Calculations with r2SCAN in VASP 6.6.1 are used to locate the biaxial strain in the (001) plane at which Pd4Se (P-42_1c) has a density of 10.529 g/cm³, within 0.006 g/cm³. Calculations are available only at -1, -0.5, 0, +0.5 and +1 %.

The search starts at -1 %, where the result is 10.617 g/cm³.
So far the value is too high. It is known that stretching a crystal usually lowers its density. The next run accordingly used 0 % and obtained 10.562 g/cm³.
From a linear estimate through the last two points, the target lies at about +0.60 %. The next run therefore uses +0.5 % and gives 10.530 g/cm³.
With this result inside the tolerance, the search is complete.